The search covers 13 single layers, looking for an ionisation energy of 9.019 eV within 0.200 eV, and each candidate is calculated individually with HSE06 in VASP 6.6.1. Before these calculations, all structures had been relaxed with PBEsol. The candidates and their band gaps, as obtained in earlier calculations, are as follows:

<table>
<tr><th>candidate</th><th>band gap (eV)</th></tr>
<tr><td>ScInSb4Se8Br2</td><td>1.8</td></tr>
<tr><td>GeSnBi4S8</td><td>1.1</td></tr>
<tr><td>GeS</td><td>1.8</td></tr>
<tr><td>CrFeBr6</td><td>2.5</td></tr>
<tr><td>ZnGa2Se4</td><td>1.5</td></tr>
<tr><td>HfSn3Se8</td><td>0.6</td></tr>
<tr><td>Al3BN4</td><td>4.1</td></tr>
<tr><td>InCl3</td><td>5.5</td></tr>
<tr><td>HfS3</td><td>1.9</td></tr>
<tr><td>MgMnH4O4</td><td>1.9</td></tr>
<tr><td>CdF2</td><td>6.0</td></tr>
<tr><td>MoS3</td><td>0.9</td></tr>
<tr><td>VBr3</td><td>2.3</td></tr>
</table>

In earlier results for single layers, those with a larger band gap have mostly had a higher ionisation energy as well, and this guides the choice here. For the first candidate, VBr3, the calculated ionisation energy is 7.202 eV. That is too low, so the next candidate should have a band gap that is larger: InCl3, with 5.5 eV. It gives 9.133 eV. This crystal fits the requirement, so no further candidates need to be checked.